Finding the biaxial strain in the (001) plane that gives BaSrTi2O6 (P4/mmm) a chosen minimum direct gap

In this part I wanted to find out at which biaxial strain in the (001) plane the minimum direct gap of BaSrTi2O6 (P4/mmm) reaches 2.469 eV, within 0.006 eV. To answer this I ran calculations with r2SCAN in VASP 6.6.1. I could only run the calculations at -0.8, 0, +0.8 and +1.6 %.

At 0 %, where I began, the value came out as 2.430 eV.
The value was below the target, but with only one run I did not know in which direction to change the setting. I therefore tried +1.6 % next and got 2.362 eV.
A straight line through the last two runs reaches the target at about -0.92 %. The nearest setting I could use was -0.8 %, and it gave 2.473 eV.
Because this result is within the tolerance of the target, I did not need any further runs.